At what biaxial strain in the (100) plane does the density of Al5Co2 (C2/m) reach 4.489 g/cm³, to within 0.007 g/cm³? We answer this with calculations using LDA in VASP 6.6.1. The choice is restricted to 0, +0.8, +1.6 and +2.4 %, since these are the only settings at which a run can be made.

The first run, at 0 %, gives 4.545 g/cm³. So far the value is too high. Physics gives a clear hint here: stretching a crystal usually lowers its density. Following that hint, we move to +0.8 % and obtain 4.504 g/cm³. The last step went the right way but not far enough, so we go on to +1.6 %. This gives 4.467 g/cm³. No available setting meets the tolerance. The neighbours +0.8 % and +1.6 % bracket 4.489 g/cm³, yet both miss it by too much. The best we can offer is +0.8 %, which gives 4.504 g/cm³. Interpolating linearly between them puts the target at roughly +1.12 %.